### Which value of the strain along [001] under uniaxial stress gives ZrTiMo2Si4 (Pmm2) the wanted mean nearest-neighbour distance

This section finds the strain along [001] under uniaxial stress that gives ZrTiMo2Si4 (Pmm2) a mean nearest-neighbour distance of 2.5745 Å, within 0.0005 Å. All runs used r2SCAN as implemented in GPAW. Only -2, -1, 0, +1 and +2 % are available as settings for the runs.

At +2 %, the result is 2.5694 Å. The result of the first run was too low. That run used a setting at the end of the range, so only one side was left to search. With 0 %, the value was 2.5742 Å. The target was 2.5745 Å, and this result is within the tolerance. The search ended after two runs.